### Searching crystals of three elements for a target minimum direct gap

Using PBE in VASP 6.6.1, we calculate the minimum direct gap of 9 crystals of three elements one after the other until one of them comes within 0.1 eV of 1.9 eV.

For each candidate, the formation energy from earlier calculations is listed here.

| candidate | formation energy (eV/atom) |
|---|---|
| Ta3VO10 (Amm2) | -2.6443 |
| ScBiO3 (I4/mcm) | -2.2302 |
| ScIn5N6 (Pmm2) | -0.1804 |
| B5P4N (R3m) | -0.2946 |
| Ga7AsP6 (Imm2) | -0.4081 |
| MgZn2N2 (P-3m1) | -0.1697 |
| Na5LiF6 (P-3m1) | -2.7412 |
| Zn2GeO3 (P6_3mc) | -1.1633 |
| InAlSb2 (R3m) | -0.1275 |

In crystals of three elements, as earlier results show, the minimum direct gap mostly decreases as the formation energy becomes higher. This served as our guide in the search.

For InAlSb2, the first candidate, the calculated minimum direct gap is 0.2 eV.

Since the value is too low, the next choice is Zn2GeO3, with a lower formation energy of -1.1633 eV/atom. Its result is 1.0 eV.

The next candidate is chosen with a straight line through the last two results, which meets the target at a formation energy of about -2.3286 eV/atom. This is closest to ScBiO3 (-2.2302 eV/atom), which gives 1.3 eV.

The result is below the target. We therefore pick Ta3VO10, whose formation energy is lower at -2.6443 eV/atom, and obtain 1.9 eV.

This crystal therefore meets the requirement, which completes the search after four runs.